At which uniaxial strain along x does the volume per atom of Hf (hcp) reach 22.15 Å³, within 0.03 Å³? Calculations with r2SCAN in the unnamed plane-wave code are used to find it. Only the settings -3, -2.5, -2, -1.5, -1, -0.5 and 0 % are available for runs.

The search begins at 0 %, which gives 22.36 Å³. Stretching a crystal usually gives it more volume. With the value too high, -1.5 % is the next setting, and it yields 22.03 Å³. A linear estimate from the last two runs puts the target near -0.95 %. The next run is at -1 %, the closest setting available, and gives 22.14 Å³. This matches the target within tolerance. Three runs in total.